This section asks what strain along [001] under uniaxial stress brings the volume per atom of Al2GaP3 (I-4m2) to 19.970 Å³. A tolerance of 0.009 Å³ applies, and the calculations use LDA in CP2K 2026.2. The accessible settings are limited to -0.8, 0, +0.8 and +1.6 %.

At 0 %, the first calculation gives 19.913 Å³. So far the value is too low. The relevant fact is that stretching a crystal usually gives it more volume. Accordingly, +1.6 % is tried next. Its result is 20.029 Å³. A linear estimate from the last two results points to about +0.79 %. The closest setting that can be used is +0.8 %. It yields 19.970 Å³. This meets the target of 19.970 Å³ within the tolerance. Three runs were needed in total.

All runs discussed so far are collected in the following table, in the order of their execution.

| strain (%) | volume per atom (Å³) |
|---|---|
| 0 | 19.913 |
| 1.6 | 20.029 |
| 0.8 | 19.970 |